# A crystal with the wanted surface energy among films with (010) faces that contain fluorine

Target: a surface energy of 0.25 J/m², within 0.03 J/m², for one of 11 films with (010) faces that contain fluorine. Calculations are done one at a time with PBEsol in GPAW.

Earlier calculations give the mean nearest-neighbour distance of each candidate:

| candidate | crystal structure | film | mean nearest-neighbour distance (Å) |
|---|---|---|---|
| MgFeF4(010) | Cmmm | 10.3 Å | 1.9744 |
| FeNiF4(010) | Cmmm | 13.4 Å | 2.0091 |
| CaHgF4(010) | Cmmm | 11.1 Å | 2.2230 |
| ScOF(010) | P2_1/c | 7.7 Å | 1.9915 |
| CdCoF4(010) | Cmmm | 13.9 Å | 2.0612 |
| PbF2(010) | Pnma | 7.7 Å | 2.3254 |
| CaF2(010) | Pnma | 7.1 Å | 2.2396 |
| Na2CuF4(010) | P2_1/c | 4.6 Å | 2.0008 |
| ZrSiN2F2(010) | Fdd2 | 4.9 Å | 1.7451 |
| MgCoF4(010) | Cmmm | 6.6 Å | 1.9537 |
| BiF3(010) | Pnma | 7.2 Å | 2.2395 |

For films with (010) faces that contain fluorine, earlier results link a larger mean nearest-neighbour distance with a lower surface energy in most cases. Candidates are picked with this in mind. For Na2CuF4(010), taken first, the surface energy is 0.33 J/m². The result is above target. Next comes CdCoF4(010), whose mean nearest-neighbour distance is larger at 2.0612 Å, and it gives 0.43 J/m². The result for CdCoF4(010) moved away from the target, against the rule of thumb. So the mean nearest-neighbour distance is not all that counts. To bring the value down, CaHgF4(010) is chosen (mean nearest-neighbour distance 2.2230 Å, larger). Result: 0.42 J/m². Since the value is too high, a crystal with a larger mean nearest-neighbour distance is chosen next. This is CaF2(010), with 2.2396 Å, and it gives 0.57 J/m². For CaF2(010) the value went the wrong way. The mean nearest-neighbour distance alone does not decide the outcome. Since the value is too high, a crystal with a larger mean nearest-neighbour distance is chosen next. This is PbF2(010), with 2.3254 Å, and it gives 0.25 J/m². That matches. Search done after five runs.